Calculations with PBEsol in Quantum ESPRESSO are made one candidate at a time, to find which of 11 crystals of space group Pm-3m has a longitudinal speed of sound of 4.96 km/s, within 0.10 km/s.

Earlier calculations already give the volume per atom of each candidate, as the table shows.

```
candidate  volume per atom (Å³)
Rb4Cl3F                    32.6
Na8SeS3                    23.7
Li3AgBr4                   21.2
YIn3N4                     13.0
Sr4SO3                     19.7
Cs3NaI4                    51.6
Ba3MgS4                    29.3
MgZn3Se4                   18.7
HfTa3CN3                   10.8
Ti4CN3                      9.4
BaSr3O4                    18.0
```

Guided by earlier results for crystals of space group Pm-3m, the search relies on the finding that those with a larger volume per atom mostly show a lower longitudinal speed of sound.

First up is Sr4SO3, with a result of 5.56 km/s. Since the value is above the target, Na8SeS3 follows, its volume per atom of 23.7 Å³ being larger. It returns 4.96 km/s. This crystal fits, and the search ends here.